### Choosing the biaxial strain in the (11-20) plane that gives HgSe (P3_221) a target volume per atom

For HgSe (P3_221), we look for the biaxial strain in the (11-20) plane at which the volume per atom comes to 26.54 Å³, allowing a deviation of 0.10 Å³. Each run uses r2SCAN+D3(BJ)-ATM in the unnamed code. Calculations are available only at the following settings: -1.5, 0, +1.5 and +3 %.

A first calculation at 0 % returns 26.75 Å³. The value so far is too high. Because stretching a crystal usually gives it more volume, the next setting should lie on the side this indicates, so we try −1.5 %. It gives 26.23 Å³. Since −1.5 % and 0 % are neighbours and their results straddle 26.54 Å³ without either falling within the tolerance, no available setting fits. The best we can do is 0 %, at 26.75 Å³. Drawing a straight line between the two results, the target is reached at about −0.6 %.